Target: a minimum direct gap of 0.427 eV ± 0.004 eV for Y3Sc2InN6 (Pm). Parameter varied: shear strain between [100] and [010]. Method: PBEsol, Quantum ESPRESSO. Only the settings 0, +1.8, +3.6 and +5.4 % are available for the calculations.

First setting: +3.6 %. Result: 0.460 eV. With the result above the target and only one point available, a probe at 0 % follows and yields 0.512 eV. A straight line through the last two runs reaches the target at about +5.9 %. The nearest available setting is +5.4 %, which gives 0.425 eV. With this result inside the tolerance, the search is concluded.